A crystal with a chosen mean nearest-neighbour distance from among crystals that contain oxygen

This section follows a search among 9 crystals that contain oxygen for a mean nearest-neighbour distance of 2.2226 Å, within 0.0200 Å, in which the candidates are calculated one at a time with rev-vdW-DF2 in CP2K. The candidates are listed below together with their mean atomic mass, which is known already.

| candidate | mean atomic mass (u) |
|---|---|
| Ba2IrO4 (I4/mmm) | 75.84 |
| TaVO5 (I4mm) | 44.56 |
| BaZrO2 (R3m) | 65.14 |
| SrZrO3 (Imma) | 45.37 |
| In2O3 (R-3c) | 55.53 |
| MgTiO3 (R-3) | 24.03 |
| GeO2 (P6_422) | 34.88 |
| V2TeI2O (P4mm) | 83.21 |
| AlGaO3 (R3c) | 28.94 |

Among crystals that contain oxygen, a higher mean atomic mass has mostly gone together with a larger mean nearest-neighbour distance in earlier results. The search makes use of this tendency.

1. Taking V2TeI2O as the first candidate, we obtain a mean nearest-neighbour distance of 2.5377 Å.
2. Being too high, this points towards a lower mean atomic mass. The candidate In2O3, with a mean atomic mass of 55.53 u, gives 2.1567 Å.
3. The last two results, read as a straight line, place the target at a mean atomic mass of about 60.32 u. This points to BaZrO2, the nearest of the remaining candidates at 65.14 u, which gives 2.1838 Å.
4. A linear estimate through the last two points gives a mean atomic mass of about 78.90 u for the target. The remaining candidate closest to this is Ba2IrO4, with 75.84 u, and the calculation gives 2.2328 Å.

The value lies within the tolerance, so this is the crystal the search was meant to find.